To find a crystal with a Young's modulus of 72.6 GPa within 2.0 GPa among 9 crystals of space group Pm-3m that contain sulfur, candidates are calculated one after another with PBEsol in VASP.

Values of the mean nearest-neighbour distance, known from earlier calculations, are given for each candidate in the table below.

| candidate | mean nearest-neighbour distance (Å) |
|---|---|
| Sc3MnS4 | 2.56 |
| Mg3PbS4 | 2.72 |
| La4PS3 | 2.92 |
| CaMg3S4 | 2.66 |
| CaSn3S4 | 2.86 |
| Ca4Se3S | 2.91 |
| Na8SeS3 | 2.83 |
| Ba4TeS3 | 3.26 |
| Sr3PbS4 | 2.98 |

Among crystals of space group Pm-3m that contain sulfur, a larger mean nearest-neighbour distance mostly goes with a lower Young's modulus, according to earlier results. The search uses this trend to pick the next candidate.

First, Sc3MnS4 is calculated, giving a Young's modulus of 139.7 GPa. Since the result exceeds the target, the next choice is Sr3PbS4, whose mean nearest-neighbour distance of 2.98 Å is larger. It yields 81.6 GPa. The next candidate, Ba4TeS3, has a larger mean nearest-neighbour distance of 3.26 Å, chosen because the last result was too high. Its result is 58.8 GPa. After three runs, the search stops short of its aim. The accumulated results and the guiding rule place the mean nearest-neighbour distance of the wanted crystal between 2.98 Å and 3.26 Å. None of the remaining candidates lies in that interval, and the nearest value obtained was 81.6 GPa, for Sr3PbS4.